## Search among crystals of three elements for a specified mean nearest-neighbour distance

The aim is to identify which of 11 crystals of three elements has a mean nearest-neighbour distance of 1.969 Å, within 0.030 Å. The mean nearest-neighbour distance is calculated for one candidate at a time with r2SCAN+D4 in VASP.

Known values of the mean atomic mass for all candidates are given in the following table.

| candidate | mean atomic mass (u) |
|---|---|
| MgZn3O4 (Pmc2_1) | 35.6 |
| MgSiN2 (I-42d) | 20.1 |
| LaClO (P4/nmm) | 63.5 |
| AlGa2N3 (P3m1) | 34.7 |
| BiClO (P4/nmm) | 86.8 |
| NaMgP (P4/nmm) | 26.1 |
| B2SbP (R3m) | 43.6 |
| InAlSb2 (P3m1) | 96.3 |
| MgZnO2 (C2/m) | 30.4 |
| Zn2IN (P3m1) | 67.9 |
| Al4SbN3 (Cm) | 34.0 |

Earlier results for crystals of three elements show that those with a higher mean atomic mass mostly have a larger mean nearest-neighbour distance. This is used to guide the choice of candidates. A first calculation for InAlSb2 gave a mean nearest-neighbour distance of 2.710 Å. Since the value was above the target, B2SbP was tried next, with a lower mean atomic mass of 43.6 u. The result was 2.026 Å. Joining the last two results by a straight line, the target corresponds to a mean atomic mass of approximately 39.2 u. The calculation for MgZn3O4, the nearest remaining candidate at 35.6 u, gave 1.963 Å. This crystal reproduces 1.969 Å within the tolerance and is therefore the one that was looked for.